At what biaxial strain in the (010) plane does the volume per atom of Ti2Ni2SiGe (P2_1/m) reach 13.466 Å³, within 0.010 Å³? This is determined by calculations with PET-OMat-S in UPET. Runs may be made at -1, -0.5, 0, +0.5 and +1 %. No other settings are possible.

At 0 %, the first calculation yields 13.584 Å³.

The value obtained is too high. Physically, stretching a crystal usually gives it more volume. The search accordingly proceeds to −0.5 %, with a result of 13.523 Å³.

From a straight line through the last two points, about −0.97 % is expected to meet the target. The nearest setting is −1 %, and it gives 13.469 Å³.

The target is 13.466 Å³, and this result falls within the tolerance. The search ends after three runs.